Crystals that contain aluminium: crystal with a given shear modulus

Target: a shear modulus of 40.0 GPa within 1.0 GPa. Candidates: 10 crystals that contain aluminium. Calculations: MACE-MPA-0+D3(BJ), MACE, one at a time. For each candidate, the mean nearest-neighbour distance is already available from earlier calculations:

| candidate | structure | mean nearest-neighbour distance (Å) |
|---|---|---|
| Al8Te3Se3S2 | P3m1 | 2.487 |
| Al2Ga2InP5 | Pm | 2.375 |
| LuAl3O6 | R3 | 1.901 |
| Al3In3Sb4As2 | Cm | 2.613 |
| Al7Sb3As4 | R3m | 2.500 |
| Al3In3Sb5As | Pmm2 | 2.661 |
| Ca2Al7GaO14 | P1 | 1.808 |
| AlHO2 | Pmmn | 1.430 |
| Al5Ga2InTe3Se5 | Pm | 2.506 |
| AlGa2As3 | P3m1 | 2.453 |

The choice is guided by earlier results for crystals that contain aluminium, in which those with a larger mean nearest-neighbour distance mostly have a lower shear modulus.

For Ca2Al7GaO14, the first candidate, the shear modulus is 43.7 GPa.

Too high. Next candidate, larger in mean nearest-neighbour distance: LuAl3O6 (1.901 Å), with 104.9 GPa.

The result for LuAl3O6 moved away from the target, against the rule of thumb. So mean nearest-neighbour distance is not all that counts. The search continues. Since the last result is too high, the next candidate has a larger mean nearest-neighbour distance: Al3In3Sb5As, at 2.661 Å, giving 21.1 GPa.

The linear estimate for the mean nearest-neighbour distance is about 2.490 Å, and of the remaining candidates Al8Te3Se3S2 comes nearest, with 2.487 Å. It gives 14.3 GPa.

Against the rule of thumb, Al8Te3Se3S2 moved the result away from the target. Mean nearest-neighbour distance alone does not decide, and the search goes on. Since the last result is too low, the next candidate has a smaller mean nearest-neighbour distance: Al2Ga2InP5, at 2.375 Å, giving 39.8 GPa.

This meets the target of 40.0 GPa, so the search ends with this crystal.